Setting the volume per atom of Si3Sn2C (P3m1) by varying the biaxial strain in the (0001) plane

Calculations with rev-vdW-DF2 in VASP are used to find a biaxial strain in the (0001) plane for Si3Sn2C (P3m1). At that setting, the volume per atom should equal 21.848 Å³ within 0.100 Å³. Calculations are available only at the following settings: 0, +1.5, +3 and +4.5 %.

The search starts at 0 %, which gives 21.140 Å³. So far the result is too low. It is known that stretching a crystal usually gives it more volume. The search therefore moves to +3 %. The value there is 22.171 Å³. A straight line through the last two runs reaches the target at about +2.1 %. The nearest available setting is +1.5 %. It gives 21.647 Å³. Neither +1.5 % nor +3 % gives a result within the tolerance, although the target of 21.848 Å³ lies between them. No other setting lies in between. The closest result is 21.647 Å³, from +1.5 %. A straight line between the two points meets the target near +2.1 %.

The runs described so far are gathered in the table below, in their original order.

| strain (%) | volume per atom (Å³) |
|---|---|
| 0 | 21.140 |
| 3 | 22.171 |
| 1.5 | 21.647 |